The aim is the strain along [111] under uniaxial stress at which HfN (rock salt) has a mean nearest-neighbour distance of 2.2667 Å, within 0.0006 Å. Runs with r2SCAN in the unnamed code are used to find it. The available settings are limited to -1.2, 0, +1.2 and +2.4 %.

Starting at 0 % gives a value of 2.2627 Å. It is known that stretching a crystal usually moves its atoms apart. The value so far being too low, +2.4 % was chosen next and gave 2.2704 Å.

By a straight line through the two latest values, the target lies at about +1.2 %. At +1.2 %, the nearest setting, the result is 2.2664 Å. This lies within the tolerance of the target, so the search ends.